What we set out to find was the biaxial strain in the (001) plane that brought the density of Al3In5AsP7 (Cm) to 4.22 g/cm³ within 0.01 g/cm³, using PET-OMAD-S calculations in UPET 0.3.1. Only the settings -3, -1.5, 0, +1.5 and +3 % are admissible for the calculations.

Our first try was at 0 %, which came out at 4.14 g/cm³. Since stretching a crystal usually lowers its density, and our value was too low, we went to -3 % next. It came out at 4.26 g/cm³. Going by a straight line through the two latest results, the target sat at roughly -2.0 %. The closest setting on offer was -1.5 %, which came out at 4.20 g/cm³. The target, 4.22 g/cm³, fell between the results for -3 % and -1.5 %, two settings right next to each other. Neither result was close enough, so the search stopped there. The best we had was -1.5 %, at 4.20 g/cm³. Interpolating linearly, we estimated that the target lay at about -2.0 %.